Which of the 13 crystals of space group P3m1 reaches a maximum atomic spin moment of 1.060 μB, within 0.040 μB? The candidates are calculated in turn with r2SCAN, using VASP. The calculations use structures that had previously been relaxed with PBE+D3(BJ).

Earlier calculations give the density of states near the Fermi level for each candidate, as shown below.

```
candidate  DOS within 0.2 eV of the Fermi level (states/eV per atom)
ZrV2Se5S                                                       0.402
VWSeS3                                                         0.096
V2SeS3                                                         0.173
ReWTeSe3                                                       0.340
VWTeS3                                                         0.272
VWSe3S                                                         0.079
TiReSe3S                                                       0.476
HfVPtSe6                                                       0.294
VSn2Se3S3                                                      0.254
NbReSe2S2                                                      0.593
VReTeSe3                                                       0.475
TiWTeS3                                                        0.416
VReTeS3                                                        0.451
```

Since earlier results for crystals of space group P3m1 show that a higher density of states near the Fermi level mostly comes with a smaller maximum atomic spin moment, the candidates are chosen with this in mind. The first candidate is ReWTeSe3, and its maximum atomic spin moment comes out as 0.911 μB. The result falls short of the target. The next candidate therefore has a lower density of states near the Fermi level: VWTeS3 (0.272 states/eV per atom), which gives 0.931 μB. This is too low, so a crystal with a lower density of states near the Fermi level is chosen next: V2SeS3, with a density of states near the Fermi level of 0.173 states/eV per atom. It gives 0.977 μB. The value is below the target, which points to a lower density of states near the Fermi level. Accordingly, VWSeS3 (density of states near the Fermi level 0.096 states/eV per atom) is calculated and gives 0.986 μB. Since the value lies below the target, VWSe3S follows, with its lower density of states near the Fermi level of 0.079 states/eV per atom. It yields 1.070 μB. Since this is within the tolerance, this crystal is the one that was looked for.